The search varies the biaxial strain in the (001) plane until the minimum direct gap of ZrHfGe2O8 (I-4) matches 5.140 eV within 0.020 eV, using r2SCAN in VASP. Runs are possible at -3, -2, -1 and 0 % only.

Starting at 0 %, the calculation gives 4.811 eV.

The opening run takes the outermost setting and falls short of the target. No setting lies further out, so the next candidate is -2 %. It gives 5.134 eV. This lies within the tolerance, so the search stops here.